The aim was a minimum direct gap of 2.455 eV for Ga3InSe3S (P3m1), within 0.006 eV, by varying the strain along [0001] under uniaxial stress. Calculations used PBE0 in VASP 6.6.1. We took the structures from earlier relaxations with PBE+D3(BJ). Only 0, +0.5, +1 and +1.5 % are available as settings for the runs.

At 0 %, the result is 2.339 eV. The result of the first run was too low. That run used a setting at the end of the range, so only one side was left to search. With +1 %, the value was 2.420 eV. A straight line through the last two runs points to about +1.43 %. The run at +1.5 %, the nearest setting, gives 2.457 eV. The search stops here, since the result matches 2.455 eV within the tolerance.

The table below lists all runs in the order in which they were made.

```
strain (%)  minimum direct gap (eV)
0                             2.339
1                             2.420
1.5                           2.457
```